**Target ionisation energy: candidates from films that contain scandium**

Aim: find among 14 films that contain scandium one whose ionisation energy is 7.326 eV, within 0.100 eV. Candidates are run one by one with r2SCAN in the unnamed code. Earlier calculations give the following values of band gap for the candidates.

<table>
<tr><th>candidate</th><th>crystal structure</th><th>film</th><th>band gap (eV)</th></tr>
<tr><td>Sc2SeC(11-20)</td><td>R3m</td><td>11.4 Å</td><td>1.3</td></tr>
<tr><td>ScPdSb(110)</td><td>half-Heusler</td><td>4.4 Å</td><td>0.7</td></tr>
<tr><td>ScVO4(101)</td><td>I4_1/a</td><td>13.2 Å</td><td>2.9</td></tr>
<tr><td>YSc3Al2In3N9(010)</td><td>–</td><td>7 Å, Al at the surface</td><td>1.2</td></tr>
<tr><td>YScInN3(110)</td><td>I4mm</td><td>4.7 Å</td><td>0.9</td></tr>
<tr><td>ScInCu2O4(11-20)</td><td>P-3m1</td><td>6.5 Å</td><td>0.8</td></tr>
<tr><td>Sc2TiSiO7(010)</td><td>Cm</td><td>13.0 Å</td><td>4.3</td></tr>
<tr><td>Sc2GaN3(100)</td><td>Cmc2_1</td><td>10.7 Å</td><td>1.4</td></tr>
<tr><td>ScGaN2(10-10)</td><td>R-3m</td><td>4.5 Å</td><td>0.2</td></tr>
<tr><td>Sc2GeTe3Se(010)</td><td>Imm2</td><td>14.5 Å</td><td>0.5</td></tr>
<tr><td>ScAlGaN3(11-20)</td><td>P3m1</td><td>9.7 Å</td><td>2.3</td></tr>
<tr><td>Y2ScInN4(100)</td><td>I-4m2</td><td>7.2 Å</td><td>1.5</td></tr>
<tr><td>YSc2InN4(100)</td><td>I-4m2</td><td>11.6 Å</td><td>1.3</td></tr>
<tr><td>ScTaO4(010)</td><td>P2/c</td><td>11.3 Å</td><td>4.5</td></tr>
</table>

For films that contain scandium, earlier data show a higher ionisation energy mostly accompanying a larger band gap. That trend informs which candidate comes next. The first candidate is Sc2GeTe3Se(010), and its ionisation energy comes out as 4.635 eV. Too low. Moving to a larger band gap, we try ScVO4(101) (2.9 eV), which gives 6.775 eV. That is too low, so a crystal with a larger band gap is next: Sc2TiSiO7(010), whose band gap is 4.3 eV. It gives 6.494 eV. With Sc2TiSiO7(010) the value moved away from the target rather than towards it, which shows that band gap is not the whole story. The search continues. Since that is too low, ScTaO4(010) is run next for its larger band gap (4.5 eV). It gives 7.295 eV. This is the crystal we were looking for, so the search stops here.